Finding the biaxial strain in the (100) plane that gives Cu4SiGeTe6 (Cm) a chosen mean nearest-neighbour distance

Calculations with PBEsol in the unnamed plane-wave code are used to find out at which biaxial strain in the (100) plane the mean nearest-neighbour distance of Cu4SiGeTe6 (Cm) equals 2.5230 Å, within 0.0010 Å. Only the following settings are available for runs: -2.4, -1.6, -0.8 and 0 %.

Starting at -2.4 %, we find 2.5086 Å. Because stretching a crystal usually moves its atoms apart, a result that is too low points toward -0.8 %. Running at -0.8 %, we obtain 2.5229 Å. The value falls within the tolerance, so no further runs are needed. In all, the search took two runs.